Biaxial strain in the (001) plane as a handle on the minimum optical phonon frequency of WSiGe (I4mm)

Using PBE in the unnamed plane-wave code, we vary the biaxial strain in the (001) plane for WSiGe (I4mm) until its minimum optical phonon frequency comes to 165.7 cm⁻¹, within 0.9 cm⁻¹. The set of possible settings is limited to -0.75, 0, +0.75 and +1.5 %.

At 0 %, the first result is 177.3 cm⁻¹.

This is too high, and one run does not tell us which way to go. A second run at +1.5 % gives 165.4 cm⁻¹. That is within the tolerance, which ends the search after two runs.